# Finding the share of Rb replaced by K at which Rb2Pd3Te4 (Fddd) reaches a target formation energy

For Rb2Pd3Te4 (Fddd), the aim is to find the share of Rb replaced by K at which the formation energy comes to -0.6291 eV/atom, within 0.0010 eV/atom, using PBE calculations in VASP 6.6.1. Within this work, runs are possible at 0, 25, 50, 75 and 100 % and at no other settings.

Starting at 50 %, the calculation gives -0.6368 eV/atom. The value is too low. Which way to move is not yet known from one run, so 75 % is tried next and gives -0.6326 eV/atom.

Drawing a straight line through the last two results puts the target at about 96 %, so the next run is at 100 %, the nearest setting available. It gives -0.6285 eV/atom. Since this result is close enough to the target of -0.6291 eV/atom, the search ends.

For reference, every run discussed in this section is collected in the following table in chronological order.

```
share replaced (%)  formation energy (eV/atom)
50                                     -0.6368
75                                     -0.6326
100                                    -0.6285
```